Among 11 films that contain nitrogen, the one with an electron affinity of 3.271 eV is to be found, to within 0.070 eV. The candidates are calculated one at a time in VASP with PBEsol. The band gap of each candidate is known from earlier calculations and is listed in the following table.

| candidate | crystal structure | film | band gap (eV) |
|---|---|---|---|
| YSc2In3N6(100) | – | 10 Å, Y at the surface | 0.266 |
| RbC2N3(010) | Pbcm | 9.8 Å | 4.410 |
| MgZn2N2(10-11) | P-3m1 | 5.1 Å | 0.250 |
| Al3AsPN(010) | Imm2 | 7.4 Å | 0.663 |
| Sc3In2N5(010) | Immm | 6.9 Å | 0.826 |
| NaTaN2(11-20) | R-3m | 9.3 Å | 1.459 |
| Sr3GaN3(0001) | P6_3/m | 10.7 Å | 0.705 |
| Y4InN5(010) | Immm | 7.3 Å | 0.743 |
| Sc4AlN5(110) | I4/mmm | 6.6 Å | 0.412 |
| InN(110) | zinc blende | 8.8 Å | 0.457 |
| La4H3N3(100) | P2/m | 6.0 Å | 1.546 |

Among films that contain nitrogen, a larger band gap has mostly been found together with a smaller electron affinity in earlier results. The search is guided by this rule.

1. The search is started with InN(110). Its electron affinity comes out as 4.818 eV.
2. The result lies above the target. For this reason NaTaN2(11-20) is taken next, as its band gap is larger (1.459 eV). A value of 2.363 eV is obtained.
3. A linear estimate from the last two results gives a band gap of about 1.088 eV for the target. Among those left, Sc3In2N5(010) is nearest with 0.826 eV. It gives 3.265 eV.

With this crystal the target is reached, so no further candidates need to be calculated.